I look for the biaxial strain in the (0001) plane that gives Cr4AlSnC2 (P-6m2) a mean nearest-neighbour distance of 2.147 Å, within 0.001 Å. Method: PBEsol, run in GPAW 26.7.0. I can only run the calculation at -2.4, -1.2, 0 and +1.2 %.

Starting point 0 %. Result: 2.155 Å. So far the result is too high. I know that stretching a crystal usually moves its atoms apart. That points to -2.4 %, and there I got 2.139 Å. From a straight line through the last two runs: about -1.2 %. Next run at -1.2 %, the closest I can use. Result: 2.147 Å. This result is within the tolerance, so no further runs are needed.